# How the density of ScMnIn2Ni4 (R-3m) responds to biaxial strain in the (0001) plane

This search looks for the biaxial strain in the (0001) plane that brings the density of ScMnIn2Ni4 (R-3m) to 7.83 g/cm³. A deviation of up to 0.02 g/cm³ is accepted. All runs use MACE-MPA-0 in MACE 0.3.16. The set of possible settings was limited to -1.5, -0.75, 0, +0.75 and +1.5 %.

We begin at 0 %. The result is 7.92 g/cm³. The value obtained so far is too high. Since stretching a crystal usually lowers its density, the search moves to +1.5 %. This run gives 7.76 g/cm³.

Fitting a straight line to the last two runs points to about +0.84 %. We take +0.75 % as the nearest option. The result is 7.84 g/cm³. The result is within the tolerance. No further runs are needed.